## Tuning the density of WN (WC type) by changing the share of W replaced by Mo

Here we want to know what share of W replaced by Mo brings the density of WN (WC type) to 9.417 g/cm³, within a tolerance of 0.400 g/cm³. Each step is a calculation with PBEsol using the unnamed code. For this question, the allowed settings are 0, 25, 50, 75 and 100 %. A run at any other setting is not possible.

To begin, a run at 0 % yields 16.333 g/cm³. With the first run at the end of the range and its value too high, the settings on one side are all that is left. The run with 50 % gives 12.793 g/cm³. Next, we draw a straight line through the last two points. It meets the target near 98 %, so we run at 100 %, the closest setting, and get 9.223 g/cm³. We are now within the tolerance, which ends the search after three runs.